Among 11 crystals of four elements, I searched for one whose volume per atom is 26.3 Å³ to within 0.5 Å³. Each candidate was calculated separately with PBE in VASP.

Known mean atomic mass of the candidates:

| candidate | structure | mean atomic mass (u) |
|---|---|---|
| Cs4PdPtF12 | R-3m | 58.95 |
| AlGa3In2N6 | P3m1 | 45.82 |
| Ba4TiSn3O12 | Im-3m | 57.27 |
| Al2Ga2SbAs3 | Fmm2 | 67.49 |
| V8Al2C3N3 | P3m1 | 33.72 |
| Sr6BiPN2 | Fm-3m | 79.37 |
| Zr2MnSi3Ge | Cmcm | 56.32 |
| NdAl2GaNi2 | Cmcm | 64.22 |
| PrMnSO2 | P4/mmm | 51.98 |
| KLiAu2S2 | Amm2 | 84.02 |
| Mg4TeSeS2 | Pm | 45.99 |

Earlier results for crystals of four elements link the two properties: a higher mean atomic mass mostly means a larger volume per atom. I pick the candidate accordingly. I started with PrMnSO2 and obtained 14.5 Å³. Since the value falls short of the target, I took KLiAu2S2, whose mean atomic mass is higher at 84.02 u. The result was 26.5 Å³. This is the crystal the search was meant to find, and no further candidates need checking.